Target: a volume per atom of 12.04 Å³ (within 0.02 Å³) for Zr3CN2 (I4/mmm). The share of Zr replaced by Hf is varied and each setting is calculated with PBE in VASP. The answer is limited to the computed settings, which are 0, 33.3, 50, 83.3 and 100 %.

First run: 100 %, giving 11.96 Å³.

Because the first run, at the end of the range, gave too low a value, all remaining candidates lie on one side. The next is 50 %, with a result of 12.21 Å³.

A straight line through the last two runs reaches the target at about 84 %. The nearest available setting, 83.3 %, gives 12.04 Å³.

The result lies within the tolerance, and the search stops here.